The aim is to find the strain along [100] under uniaxial stress that brings the volume per atom of TiPtSiGe (Pmn2_1) to 16.032 Å³ with a tolerance of 0.008 Å³. Calculations are carried out at the r2SCAN level in VASP 6.6.1. Runs are available exclusively at 0, +1, +2 and +3 %, and no intermediate settings were examined.

An initial run at 0 % yields 15.928 Å³. The present value is too low. Because stretching a crystal usually gives it more volume, the appropriate next setting is +1 %, and this yields 15.981 Å³.

A linear estimate from the two latest runs gives approximately +2.0 %. Running at the nearest available setting, +2 %, yields 16.035 Å³. This value meets the target within the tolerance, and no further calculations are required.